GaIn3N4 (P-43m): the biaxial strain in the (001) plane needed for a wanted volume per atom

Using PET-OMat-S+D3(BJ) in UPET 0.3.1, I look for the biaxial strain in the (001) plane at which GaIn3N4 (P-43m) reaches a volume per atom of 14.77 Å³, within 0.01 Å³. The settings I can compute are limited to -0.75, 0, +0.75 and +1.5 %.

The first run, at 0 %, gives 14.60 Å³.

Result so far: too low. It is known that stretching a crystal usually gives it more volume, which points to +1.5 %. That run gives 14.77 Å³. The value is close enough to 14.77 Å³, so I end the search after two runs.